# Screening crystals with the antifluorite structure by maximum zone-centre phonon frequency without LO shift

This page tracks a search among 11 crystals with the antifluorite structure. The goal is a maximum zone-centre phonon frequency without LO shift of 318 cm⁻¹, give or take 10 cm⁻¹. Candidates are calculated one by one with r2SCAN in VASP. The table below shows the volume per atom for each candidate. These values come from earlier calculations.

```
candidate,volume per atom (Å³)
Hf2Pd,22.0
Cd2Pb,29.0
Ag2O,15.5
Ru2P,14.0
In2Ag,24.2
Ga2Pd,17.3
Ni2Si,12.2
In2Pd,21.9
Na2S,22.8
Al2Ni,14.9
In2Ni,19.6
```

We pick candidates using earlier results for crystals with the antifluorite structure. In that group, a larger volume per atom mostly means a lower maximum zone-centre phonon frequency without LO shift. We start with Ga2Pd. The result is 178 cm⁻¹. The value falls short. Ni2Si has a smaller volume per atom, namely 12.2 Å³. We calculate it and get 405 cm⁻¹. Drawing a straight line through the last two results gives a volume per atom of about 14.2 Å³. We pick Ru2P, whose volume per atom of 14.0 Å³ is closest. It gives 358 cm⁻¹. A linear estimate from the last two points suggests a volume per atom near 15.5 Å³. The closest remaining crystal is Ag2O, at 15.5 Å³. The result is 108 cm⁻¹. From a linear estimate, the target sits at a volume per atom of about 14.2 Å³. Al2Ni (14.9 Å³) is the closest candidate left. We get 319 cm⁻¹. This crystal meets the target of 318 cm⁻¹ within the tolerance. We stop here, after five runs.